Using UPET 0.3.1 with PET-MAD-S 1.6, we looked for the biaxial strain in the (10-10) plane at which ZnO (wurtzite) attains a volume per atom of 11.797 Å³, accepting results within 0.010 Å³. Runs are available at -0.8, 0, +0.8 and +1.6 % and at no other settings.

A first run at +1.6 % returns 11.965 Å³.

The value so far is too high. Since stretching a crystal usually gives it more volume, the next run moved to +0.8 %, which gave 11.886 Å³.

A straight line through the last two runs reaches the target at about -0.10 %. The nearest available setting is 0 %, which gives 11.804 Å³.

This meets the target of 11.797 Å³ within the tolerance, which concludes the search.